Calculations with PBEsol in VASP 6.6.1 are used to find the biaxial strain in the (001) plane that brings the mean nearest-neighbour distance of La2YCu3O6 (C2/m) to 1.9397 Å, within 0.0005 Å. Calculations are available only at the following settings: -1.5, 0, +1.5 and +3 %.

Starting at -1.5 %, the value comes out as 1.9343 Å. The result is too low, and because stretching a crystal usually moves its atoms apart, the next setting is +1.5 %. It yields 1.9399 Å. That meets the target: at +1.5 % the value is 1.9399 Å, after two runs. Interpolation between the runs places exactly 1.9397 Å at about +1.39 %.